**Choosing pressure to set the volume per atom of ScAs (rock salt)**

At which pressure does the volume per atom of ScAs (rock salt) reach 19.091 Å³, within 0.080 Å³? I answer this with MACE-MPA-0 calculations in MACE. Available settings: 0, 2, 4 and 8 GPa. Calculations at other settings are not possible.

Starting at 0 GPa, I get 20.697 Å³.

So far the result is too high. Because pressure lowers the volume per atom, the next run used 2 GPa. It gives 20.224 Å³.

Fitting a straight line to the last two runs, I expect the target near 6.8 GPa. The run at 8 GPa, the nearest option, gives 19.079 Å³.

The value is close enough to 19.091 Å³, so I end the search after three runs.